# Finding the biaxial strain in the (10-10) plane that gives WSiC2 (P3m1) a wanted mean nearest-neighbour distance

Question: at what biaxial strain in the (10-10) plane is the mean nearest-neighbour distance of WSiC2 (P3m1) equal to 1.936 Å, within 0.002 Å? Method: PET-MAD-S 1.6 calculations with UPET 0.3.1. The choice is limited to -2.4, -1.2, 0, +1.2 and +2.4 %, the only settings at which runs can be made.

At 0 %, the first result is 1.919 Å.

So far the result is too low. We know that stretching a crystal usually moves its atoms apart, so we move to +1.2 % and get 1.927 Å.

A linear estimate from the last two runs points to about +2.5 %, so we run at +2.4 %, the closest setting, and get 1.935 Å.

This meets the target within the tolerance, and the search ends.